Which of 10 crystals that contain tellurium has a volume per atom of 30.0 Å³, within 0.5 Å³? We calculate the volume per atom with r2SCAN+rVV10 in VASP 6.6.1, one candidate at a time. Each candidate's mean atomic mass is known in advance and appears in the table.

| candidate | mean atomic mass (u) |
|---|---|
| Ga2Pb2Te5 (P-3m1) | 132 |
| ScInTeSe2 (R3m) | 89 |
| Pb4As2Te2S5 (R-3m) | 107 |
| Sn2TeSe (Pmn2_1) | 111 |
| Sn4TeSe3S4 (Pm) | 81 |
| Mo4TeSe5S2 (P3m1) | 81 |
| Zn4Te3S (P-43m) | 85 |
| GeBiSbTe4 (R3m) | 131 |
| Bi4AsTe2Se2Br (Cm) | 140 |
| CrTeO6 (Amm2) | 34 |

For crystals that contain tellurium, earlier results suggest that a higher mean atomic mass usually goes with a larger volume per atom. This helps us decide which candidate to try. We start with CrTeO6. The calculation gives 12.9 Å³. To bring the value up toward the target, we try GeBiSbTe4, with a higher mean atomic mass of 131 u. The result is 31.9 Å³. From a linear estimate through the last two points, the target lay near a mean atomic mass of 121 u. The nearest candidate left was Sn2TeSe, with 111 u. Its result was 29.9 Å³. This lies within the tolerance, so the search ends with this crystal.